**A wanted minimum optical phonon frequency for CrMoSO5 (Pm) by adjusting the biaxial strain in the (001) plane**

Calculations with PBE+D3(BJ) in the unnamed code are used to find the biaxial strain in the (001) plane at which the minimum optical phonon frequency of CrMoSO5 (Pm) equals 35.54 cm⁻¹ within 0.40 cm⁻¹. The choice is limited to -1.5, -1, -0.5 and 0 %, since calculations are possible at these settings and at no others.

The first run, at 0 %, gives 41.10 cm⁻¹. The opening run, at the extreme setting, gave a value above the target. That leaves settings on a single side, and -1 % came next, with a result of 35.68 cm⁻¹. Since the result is within the tolerance, the search ends.